The aim is to find which of 10 crystals that contain oxygen has a transverse speed of sound of 2.849 km/s, to within 0.040 km/s. The transverse speed of sound is calculated for one candidate at a time with MACE-MPA-0 in MACE.

The candidates and their volume per atom, as obtained in earlier calculations, are tabulated below.

```
candidate         volume per atom (Å³)
YMg2PO6 (Cc)                      11.8
MgTiBi2O6 (R-3)                   12.8
Ni2CuO3 (Cmmm)                     9.5
YAl2InO6 (P-3m1)                  11.7
BAsO4 (I-4)                       12.3
SbO (Pm-3m)                       17.0
LiSn2BiO6 (R3)                    13.0
Rh2O3 (R-3c)                      10.9
Sc2SnPbO6 (R3)                    13.5
CdGeH2O4 (Pm)                      9.4
```

In earlier work on crystals that contain oxygen, those with a larger volume per atom were mostly found to have a lower transverse speed of sound. Candidates are picked with this in mind.

The first candidate is LiSn2BiO6, whose transverse speed of sound comes out at 2.754 km/s. The value falls short of the target, so the next candidate should have a smaller volume per atom. BAsO4, at 12.3 Å³, gives 3.497 km/s. Linear estimate from the last two results: volume per atom about 12.9 Å³. Closest remaining candidate: MgTiBi2O6, at 12.8 Å³. Result: 2.840 km/s. This is the crystal that was sought, and the search ends here.